### Search for a target density in a set of crystals that contain carbon

This brief records a search among 12 crystals that contain carbon for a density of 7.784 g/cm³ (tolerance 0.200 g/cm³). Each candidate is calculated in turn with VASP at the PBE level.

The table below gives the known mean atomic mass for every candidate.

| candidate | mean atomic mass (u) |
|---|---|
| Si4GeC3 (Amm2) | 27.6 |
| ZrHf4C5 (I4/mmm) | 86.5 |
| Na3LiC2O6 (Cm) | 16.3 |
| Si5GeC2 (Cmm2) | 29.6 |
| Ti4Cr2CN (P-3m1) | 40.2 |
| MgGeC2N4 (C2/m) | 22.1 |
| Ti4WMo3C4N4 (P3m1) | 48.0 |
| SiC3 (P3m1) | 16.0 |
| TiNbSiC (R3m) | 45.2 |
| ZnSnSeC (I2_12_12_1) | 68.8 |
| PrMn2Ge2C (P4/mmm) | 68.0 |
| Nb4C3N2 (C2/m) | 48.4 |

Previous calculations on crystals that contain carbon show that a higher density is mostly found together with a higher mean atomic mass. The next candidate is chosen with this in mind.

The first result, for MgGeC2N4, is 2.959 g/cm³.

The last value being too low, PrMn2Ge2C follows, with a higher mean atomic mass of 68.0 u. It returns 7.839 g/cm³.

This candidate satisfies the target within the tolerance, which completes the search after two runs.